## Target c-axis Drude plasma energy among crystals of space group P3m1

We search 13 crystals of space group P3m1 for a c-axis Drude plasma energy of 2.144 eV within 0.100 eV. The c-axis Drude plasma energy of each candidate is calculated separately with PBEsol in GPAW 26.7.0.

Previous calculations give the Fermi velocity of all candidates. They are shown in the following table.

| candidate | mean Fermi velocity (×10⁵ m/s) |
|---|---|
| CuAgIrRu | 4.7 |
| InAuPdGe | 8.4 |
| TaNbSi | 5.2 |
| NbCrGe | 3.1 |
| TiCu | 2.0 |
| WMoSiC | 4.4 |
| HfNbCN | 4.8 |
| TiWN | 5.5 |
| NiAuSnSb | 7.3 |
| ZrWN | 6.3 |
| InCuAuSb | 10.0 |
| TiAgIrRu | 2.5 |
| HfWN | 6.4 |

We rely on a trend found in earlier results for crystals of space group P3m1. A higher Fermi velocity there mostly comes with a higher c-axis Drude plasma energy. This trend informs which candidate to try.

For TaNbSi, the first candidate, the c-axis Drude plasma energy is 4.296 eV.

Since the value is too high, TiAgIrRu is taken next for its lower Fermi velocity of 2.5 ×10⁵ m/s. The result is 3.244 eV.

Too high a result calls for a lower Fermi velocity. The candidate TiCu, at 2.0 ×10⁵ m/s, gives 2.183 eV.

The result agrees with the target of 2.144 eV within the tolerance. This crystal is the one looked for.